Task for MnCoNi6 (P4/mmm): tune the strain along [110] under uniaxial stress until the mean nearest-neighbour distance hits 2.4792 Å, within 0.0030 Å. All runs use MEAM in LAMMPS 22 Jul 2025. We can run the calculations only at -3, -2, -1 and 0 %.

We begin with 0 %, which yields 2.4969 Å. The value so far is too high. Since stretching a crystal usually moves its atoms apart, the next run moves to -1 %, which gives 2.4810 Å. This meets the target of 2.4792 Å, so no further runs are needed.